Selecting from crystals that contain silicon by minimum direct gap

Candidates from 12 crystals that contain silicon are calculated one by one with revTPSS in VASP 6.6.1 until one has a minimum direct gap of 0.965 eV within 0.100 eV. Structural relaxation was carried out beforehand with PBE. The mean atomic mass of each candidate is already known:

```
candidate  structure  mean atomic mass (u)
SiGe2PbO8         C2                    42
Ge2SiN4        I-42d                    33
Sc2SiGeO7         Cm                    28
In2Si2O7        C2/m                    36
Si9Ge5            Cm                    44
Si3N4         P6_3/m                    20
Si5Ge8Sn3         Cm                    67
Mg2SiSnN4         C2                    31
Si2GeSnO8       Cmm2                    31
SiC             P3m1                    20
SiC              R3m                    20
SiC         wurtzite                    20
```

Previous results for crystals that contain silicon link a higher mean atomic mass mostly to a smaller minimum direct gap, and the choice is based on this. For the first candidate, Si5Ge8Sn3, the minimum direct gap is 0.148 eV. Too low. The next candidate has a lower mean atomic mass: Si9Ge5, at 44 u, gives 0.904 eV. The search therefore ends here, with this crystal as the one sought.